This search looks for the biaxial strain in the (001) plane that brings the strain normal to the plane of PbTiO3 (Amm2) to 1.47 % within 0.10 %. All runs use MACE-MPA-0 in MACE 0.3.16. Runs are possible at -2, -1, +1 and +2 % only, so the answer has to be one of these settings.

The first run, at −1 %, gives 0.71 %. With the value too low, the choice of the next setting follows from the fact that a crystal that is stretched in a plane usually gets thinner across it. It is −2 %, with a result of 1.51 %. That result lies close enough to 1.47 %, so no further run is needed.